**Using the strain along [001] under uniaxial stress to bring the density of states near the Fermi level of Nb3Si (Pm-3n) to a chosen value**

We used VASP with r2SCAN to work out which strain along [001] under uniaxial stress gave Nb3Si (Pm-3n) a density of states near the Fermi level of 1.267 states/eV per atom, allowing 0.009 states/eV per atom either way. Only the settings 0, +0.8, +1.6 and +2.4 % are admissible for the calculations.

We started at 0 % and got 1.289 states/eV per atom.
That first run, at the outermost setting, gave a value that was too high. Nothing lay past it, so we went the other way to +1.6 %, and the result was 1.182 states/eV per atom.
We had the target bracketed by 0 % and +1.6 %, so we picked +0.8 % from the range between them and got 1.265 states/eV per atom.
That landed within the tolerance, which ended the search.
Interpolated between the runs, the exact value of 1.267 states/eV per atom sat at about +0.733 %.

All of the runs from above are collected in the table below, first to last.

```
strain (%)  DOS within 0.2 eV of the Fermi level (states/eV per atom)
0                                                               1.289
1.6                                                             1.182
0.8                                                             1.265
```